CuAg (P3m1): setting the volume per atom through the choice of biaxial strain in the (11-20) plane

The question is at which biaxial strain in the (11-20) plane the volume per atom of CuAg (P3m1) reaches 14.420 Å³, within 0.010 Å³. I approached it with r2SCAN calculations in VASP 6.6.1. It should be said that the calculations are restricted to -2.25, -1.5, -0.75 and 0 %.

At -0.75 %, the calculation gives 14.521 Å³.

At this point the result is too high. It is known that stretching a crystal usually gives it more volume, so the search moves to -1.5 %. This gives 14.424 Å³. This lies within the tolerance, so the search ends here.